Finding the strain along [0001] under uniaxial stress at which CdTe (P6_422) attains a chosen volume per atom

Using PET-MAD-S 1.6 in UPET 0.3.1, I searched for the strain along [0001] under uniaxial stress at which the calculated volume per atom of CdTe (P6_422) equals 31.32 Å³ to within 0.01 Å³. Calculations can be carried out only at the following settings: -2, -1, 0, +1 and +2 %.

The initial calculation at 0 % resulted in 31.37 Å³.
Given that stretching a crystal usually gives it more volume, and that the value so far was too high, the appropriate next setting was -1 %. At this setting I found 31.32 Å³.
The result agrees with the target within the tolerance, and the search was complete after two runs.